### Finding the right biaxial strain in the (0001) plane for the mean nearest-neighbour distance of MoSe2 (P6_3/mmc)

We looked for the biaxial strain in the (0001) plane that brings the mean nearest-neighbour distance of MoSe2 (P6_3/mmc) to 2.5536 Å, with a tolerance of 0.0010 Å, using PBE+D3(BJ) in VASP 6.6.1. The runs were limited to 0, +1.2, +2.4 and +3.6 %, so no other settings were available to us.

We started at 0 % and got 2.5278 Å. So far the value is too low. We know that stretching a crystal usually moves its atoms apart, so the next step was +2.4 %, which gave 2.5443 Å. The linear estimate from the last two runs is about +3.8 %. We used +3.6 %, the nearest available setting, which gives 2.5534 Å. This is close enough to 2.5536 Å, and we are done after three runs.